Finding the biaxial strain in the (100) plane that gives In2Si2O7 (C2/m) the wanted density

To find out at which biaxial strain in the (100) plane the density of In2Si2O7 (C2/m) equals 4.84 g/cm³ within 0.01 g/cm³, a series of PBE+D3(BJ) runs was made in SIESTA. We only have calculations at 0, +0.75, +1.5 and +2.25 %, so those are the settings to choose from.

Starting at 0 %, we get 4.88 g/cm³.

The value so far is too high. Since stretching a crystal usually lowers its density, the next setting to try is +1.5 %, which gives 4.80 g/cm³.

A linear estimate from the last two runs points to about +0.75 %. We use +0.75 %, the closest setting available, and get 4.84 g/cm³.

That is within the tolerance, so the search stops here.